## Search among single layers for a specified ionisation energy

This search concerns 12 single layers, of which one with an ionisation energy within 0.1 eV of 5.2 eV is to be found. Each candidate is evaluated separately in VASP with r2SCAN. These calculations start from structures relaxed with a different method, r2SCAN+rVV10. Values of band gap from earlier calculations are given for all candidates in the following table.

| candidate | band gap (eV) |
|---|---|
| GeSnS3 | 2.2 |
| SnSe | 1.4 |
| TiGeO3 | 2.0 |
| MoTe4Br | 1.3 |
| GeSnSb4Te8 | 0.6 |
| WTe2 | 1.2 |
| PdS2 | 1.4 |
| Hf2TiS6 | 1.1 |
| SnSb2Te4 | 0.8 |
| CrCl3 | 2.5 |
| TlI | 3.2 |
| Ge2Sb2Se5 | 0.7 |

The choice of candidates is guided by earlier results for single layers, in which a larger band gap mostly goes with a higher ionisation energy.

The search begins with SnSb2Te4, giving 4.9 eV. As the last result is too low, WTe2, with a larger band gap (1.2 eV), was calculated next and gave 4.8 eV. The value obtained for WTe2 runs counter to the rule of thumb, indicating that the band gap is not all that matters. The search is therefore continued. To bring the value up, the next pick had a larger band gap. It was PdS2, whose band gap was 1.4 eV, and the result was 5.7 eV. A linear estimate from the last two points places the target near a band gap of 1.3 eV. The closest remaining candidate is MoTe4Br, at 1.3 eV, which yielded 5.3 eV. This is within the tolerance of the target, so this crystal is the one sought, and the search was ended after four runs.